## Biaxial strain in the (001) plane and the mean nearest-neighbour distance of Mn3MoO8 (P2/m)

The task for Mn3MoO8 (P2/m) is to find the biaxial strain in the (001) plane that brings its mean nearest-neighbour distance to 1.913 Å, within 0.001 Å, using PBE calculations in Quantum ESPRESSO 7.5. Available settings for the runs: -2, -1, 0, +1 and +2 %, and no others.

First run at 0 %: 1.907 Å. Current result is too low, and stretching a crystal usually moves its atoms apart. That points to +2 %, which comes out at 1.920 Å. Drawing a straight line through the two latest results puts the target at about +0.9 %, so +1 % is used as the nearest available setting. Result: 1.913 Å. That is within tolerance, so the search stops here.

Runs so far, in chronological order:

```
strain (%)  mean nearest-neighbour distance (Å)
0                                         1.907
2                                         1.920
1                                         1.913
```